This memo tracks a search through 13 gallium-doped crystals for a maximum gap near the Fermi level of 4.1 eV, within 0.1 eV. Each candidate is run separately with PBEsol in VASP. We already have the change in volume per atom of every candidate from earlier calculations. The table sums it up.

\begin{tabular}{lrrr}
\hline
candidate & crystal structure & defect & change in volume (\%) \\
\hline
AlCuO2 & P6\_3/mmc & Ga-doped, −1\% biaxial strain in the (0001) plane, cell of 32 atoms & 0.370 \\
Sn2TiO4 & P4\_2/mbc & Ga-doped, cell of 28 atoms & -1.689 \\
SiGe & Cc & Ga-doped, cell of 32 atoms & 0.431 \\
Li2TiGeO5 & P4/nmm & Ga-doped, cell of 36 atoms & 1.116 \\
AlAgO2 & P6\_3/mmc & Ga-doped, cell of 32 atoms & 1.126 \\
TiO2 & I4\_1/amd & Ga-doped, cell of 30 atoms & 0.114 \\
Si5GeN8 & Cc & Ga-doped, cell of 28 atoms & 2.142 \\
Mg2SiGeN4 & P2\_1 & Ga-doped, cell of 32 atoms & 1.948 \\
Cd4Se3S & R3m & Ga-doped, cell of 32 atoms & -0.328 \\
MgZnSnSe4 & I-4 & Ga-doped, cell of 35 atoms & -2.244 \\
Zn2Al3InO8 & Cm & Ga-doped, cell of 28 atoms & 1.179 \\
HfSn3O8 & P2/m & Ga-doped, cell of 24 atoms & -1.553 \\
Ge2SiN4 & Cc & Ga-doped, cell of 28 atoms & 0.836 \\
\hline
\end{tabular}

For gallium-doped crystals, earlier results point to a trend: the change in volume per atom and the maximum gap near the Fermi level mostly rise together. So a larger change in volume per atom suggests a larger maximum gap near the Fermi level, and we pick accordingly. For the first candidate, Ga-doped Sn2TiO4, the maximum gap near the Fermi level is 1.0 eV. We fell short, so the next pick has a larger change in volume per atom. That is Ga-doped Mg2SiGeN4, with 1.948 %, giving 3.1 eV. Too low. Next is Ga-doped Si5GeN8, whose change in volume per atom is larger at 2.142 %, and it gives 4.1 eV. So this is the one, and the search ends here.